Selecting a crystal from crystals of space group R3m that contain arsenic by its formation energy

Among 13 crystals of space group R3m that contain arsenic, I look for one whose formation energy is -0.11 eV/atom within 0.02 eV/atom. Each candidate gets its own PBE calculation in Quantum ESPRESSO 7.5.

The mean atomic mass of all candidates is known beforehand. It is given in the following table.

| candidate | mean atomic mass (u) |
|---|---|
| Ga4InAs5 | 77 |
| Ga5Sb2As3 | 82 |
| Al4Ga3As3P4 | 48 |
| Al2In3As3P2 | 69 |
| Ga3Sb2As4P | 78 |
| In5SbAs2P2 | 91 |
| Ga3In2As5 | 81 |
| MgIrAs2 | 92 |
| Al3Ga4As4N3 | 50 |
| Al2Ga3AsN4 | 39 |
| GaAuAsP | 93 |
| AlGa4As5 | 68 |
| Al3Ga2SbAs4 | 64 |

The choice follows what earlier results show for crystals of space group R3m that contain arsenic, namely that the formation energy tends to rise with the mean atomic mass. First I calculate Ga5Sb2As3 and get -0.24 eV/atom. Too low, so I move to a higher mean atomic mass and pick MgIrAs2 (92 u). The result is 0.01 eV/atom. The straight line through the last two results crosses the target at a mean atomic mass near 87 u. The nearest candidate still open is In5SbAs2P2, with 91 u, and its result is -0.18 eV/atom. No untried candidate has a mean atomic mass in the window from 91 u to 92 u, which is where the results and the search rule point. I therefore end the search after three runs. The nearest value came from In5SbAs2P2: -0.18 eV/atom.